Using PBE in VASP, we compute the density of 11 crystals that contain titanium one by one until a candidate reaches 6.548 g/cm³ within 0.070 g/cm³. The following table gives the known mean atomic mass of each candidate.

| candidate | structure | mean atomic mass (u) |
|---|---|---|
| Ti2V2AlN3 | P6_3mc | 33.3 |
| TiAlCoW | Pmmm | 79.4 |
| Ti2InNi2P | R3m | 59.8 |
| LuYTi2O6 | P4/mmm | 45.6 |
| Ti5Te4 | I4/m | 83.3 |
| LaTiRuSnO6 | F-43m | 50.3 |
| TiNbAl4CuRu | Pmm2 | 51.7 |
| TiTaV2O8 | Pm | 38.2 |
| TiRuGe2O8 | Imm2 | 35.2 |
| ZrTi5N6 | P-3m1 | 34.6 |
| Ti3AlSi2 | P6_3/mmc | 37.8 |

For crystals that contain titanium, a higher mean atomic mass mostly goes with a higher density in earlier results. We use this trend to choose the next candidate.

1. For TiRuGe2O8, the first candidate, the calculation gives 5.663 g/cm³.
2. To bring the value up, we move to LuYTi2O6, which has a higher mean atomic mass (45.6 u). Its result is 6.511 g/cm³.

The value matches the target of 6.548 g/cm³ within the tolerance, so this crystal ends the search after two runs.